# A target ionisation energy among films that contain arsenic

We have 10 films that contain arsenic and want the one whose ionisation energy is 5.500 eV, within 0.060 eV. Each candidate gets its own HSE03 calculation in VASP, one after another. The starting point is a set of structures relaxed with PBE, a different method from the one behind these results. Earlier calculations provide the band gap for all of the candidates, collected in this table:

\begin{tabular}{lrrr}
\hline
candidate & crystal structure & film & band gap (eV) \\
\hline
AlAs(10-10) & wurtzite & 14.0 Å & 2.01 \\
Al2In3As4P(010) & Cm & 8.4 Å & 1.78 \\
AlBSbAs(11-20) & R3m & 7.8 Å & 1.09 \\
In3Sb2As(100) & I-4m2 & 9.2 Å & 0.99 \\
Li3As(110) & Fm-3m & 15.2 Å & 1.59 \\
GaIn2SbAs2(010) & Imm2 & 13.1 Å & 0.88 \\
Al2AsP(11-20) & R3m & 4.0 Å & 2.64 \\
In3AsP2(100) & I-4m2 & 6.4 Å & 1.02 \\
AlInSbAs(11-20) & R3m & 4.4 Å & 1.97 \\
Mg2As2O7(110) & C2/m & 15.5 Å & 4.82 \\
\hline
\end{tabular}

What guides the choice is a trend in earlier results for films that contain arsenic: where the band gap is larger, the ionisation energy is mostly higher too.

1. Our first pick is Mg2As2O7(110). It comes out at 8.738 eV.
2. The value lies above the target. A crystal with a smaller band gap should help, so Li3As(110) (1.59 eV) is next, giving 4.267 eV.
3. The linear estimate from the last two results is a band gap of about 2.48 eV. Of those left, Al2AsP(11-20) is nearest, with 2.64 eV, and it comes out at 6.210 eV.
4. Following a straight line through the last two results lands at a band gap near 2.26 eV. AlAs(10-10), at 2.01 eV, is the nearest remaining match, and it gives 5.659 eV.
5. A straight line through the last two results puts the target at a band gap of about 1.83 eV. Among the candidates left, Al2In3As4P(010) comes nearest with 1.78 eV, and it gives 5.511 eV.

That settles it: this crystal is the one we were looking for.